At which strain along [001] under uniaxial stress does Al2InN3 (Cmc2_1) reach a transverse strain of -0.17 %, within 0.03 %? We answer that by running PBEsol calculations in VASP. Keep in mind that the choices are -1.5, -0.75, +0.75 and +1.5 %. We can't do a run at any other setting.

Our first run is at +1.5 %, and it comes out at -0.32 %. We know that a crystal that is stretched in one direction usually shrinks across it. With the current value too low, the sensible next step is -0.75 %, and that gives 0.17 %. A straight line through the last two runs hits the target at about +0.81 %. The nearest setting we can use is +0.75 %, which gives -0.17 %. This result meets the target within the tolerance, and with three runs made, we're finished.

Putting all of those runs in one place, in order, gives the following table.

| strain (%) | transverse strain (%) |
|---|---|
| 1.5 | -0.32 |
| -0.75 | 0.17 |
| 0.75 | -0.17 |